The goal is to find the share of Sc replaced by Al at which the lattice parameter c of Sc3InN4 (R-3m) comes to 30.16 Å, give or take 0.09 Å. The tool for this is MACE-MPA-0, run in MACE 0.3.16. The calculations could be run only at 0, 33.3, 66.7, 83.3 and 100 %.

We start at 83.3 %. The result is 29.96 Å.

Too low, then. One point alone does not reveal the direction, so the next run is at 33.3 %. It returns 30.92 Å.

By a linear estimate, the target lies near 73 %. The next run uses the closest setting, 66.7 %. It returns 30.18 Å.

It lies within the tolerance of the target. No further run is needed.